**Tuning the mean nearest-neighbour distance of Ga2AsP (R3m) by strain along [11-20] under uniaxial stress**

For Ga2AsP (R3m) I looked for the strain along [11-20] under uniaxial stress that gives a mean nearest-neighbour distance of 2.3700 Å, accepting a deviation of up to 0.0004 Å. The calculations were done with PET-OMAD-S in UPET. The settings open to me are -2, -1, 0, +1 and +2 %. Nothing in between can be run.

My first setting was 0 %, which gives 2.3784 Å. It is known that stretching a crystal usually moves its atoms apart. The value I have is too high, so I stepped to -1 % on the appropriate side and obtained 2.3742 Å. From the last two runs, a linear estimate points to about -2.0 %, so I chose -2 % as the nearest available setting. It gives 2.3702 Å. This value is acceptable, and I stopped the search.